Candidates are drawn from 15 crystals with the zinc-blende structure, and for each in turn the elastic constant C44 is calculated with PET-OMat-S in UPET. The aim is a value of 34.0 GPa, within 3.0 GPa.

Values of the mean nearest-neighbour distance from earlier calculations are given for each candidate in the table below.

```
candidate  mean nearest-neighbour distance (Å)
AlN                                      1.906
FeN                                      1.830
InP                                      2.581
InSb                                     2.873
GePb                                     2.793
CuSe                                     2.378
SiGe                                     2.425
AgI                                      2.870
BeS                                      2.112
MgS                                      2.466
GaSb                                     2.691
ZnS                                      2.359
NaI                                      3.103
NiN                                      1.869
SiPb                                     2.728
```

For crystals with the zinc-blende structure, earlier calculations indicate that the elastic constant C44 is mostly lower where the mean nearest-neighbour distance is larger. The selection of candidates follows this trend.

The search begins with InP, which gives 41.1 GPa.

The value lies above the target, so GaSb, whose mean nearest-neighbour distance of 2.691 Å is larger, is calculated next, giving 38.0 GPa.

A linear estimate from the last two results places the target near a mean nearest-neighbour distance of 2.833 Å. The closest remaining candidate is AgI, at 2.870 Å, which yields 8.6 GPa.

Linear estimation from the last two results points to a mean nearest-neighbour distance near 2.715 Å. SiPb, whose mean nearest-neighbour distance is 2.728 Å, is the closest left, and it gives 34.4 GPa.

The result falls within the tolerance of the target, so this is the crystal being sought.